# The biaxial strain in the (100) plane needed for a set density of Si2SnO6 (C2/c)

At which biaxial strain in the (100) plane does the density of Si2SnO6 (C2/c) reach 4.14 g/cm³, within 0.01 g/cm³? Answered by PBEsol calculations in VASP. Only -1, -0.5, 0, +0.5 and +1 % are available as settings.

First run at 0 %: 4.08 g/cm³. Because stretching a crystal usually lowers its density and the current value is too low, −0.5 % is tried next. It gives 4.11 g/cm³. A straight line through the last two runs reaches the target near −1.00 %. The nearest available setting is −1 %, which gives 4.14 g/cm³. This is within tolerance, and the search ends after three runs.